### Which of the crystals that contain vanadium has the required density?

The task is to find, among 15 crystals that contain vanadium, a crystal whose density is 8.092 g/cm³ within 0.200 g/cm³. Each candidate is calculated in turn with PET-OMat-S, using UPET 0.3.1. The table lists the candidates together with their mean atomic masses, which are already known.

| candidate | structure | mean atomic mass (u) |
|---|---|---|
| VMo2N3 | P-6m2 | 47 |
| TiVO3 | R-3 | 29 |
| TaNbVN3 | P3 | 61 |
| V2AuRuO7 | C2 | 47 |
| Ti2V2Si3Ge | Pm | 44 |
| Ta3Nb2VAs3P3 | C2 | 91 |
| BaSrZrVO6 | F-43m | 46 |
| V6AlSiC4 | P-6m2 | 34 |
| Ti3V3Tl2C2 | P-4m2 | 73 |
| TiVB2 | Amm2 | 30 |
| V2CuO6 | P-1 | 29 |
| VMn4Cr2W | R-3m | 70 |
| TaV2Ge6 | C222 | 80 |
| Ta2VRu2N5 | P-6m2 | 69 |
| V4GeSn3 | P2/m | 79 |

Among crystals that contain vanadium, a higher mean atomic mass has mostly gone with a higher density in earlier results, and this guides which candidate to try. The first candidate is V6AlSiC4, whose density comes out at 5.221 g/cm³. Too low, so a higher mean atomic mass is wanted. We take TaNbVN3 (61 u), which yields 9.249 g/cm³. To bring the value down, we move to VMo2N3, whose mean atomic mass of 47 u is lower. Its result is 8.198 g/cm³. That matches the target of 8.092 g/cm³, so this crystal is the one sought.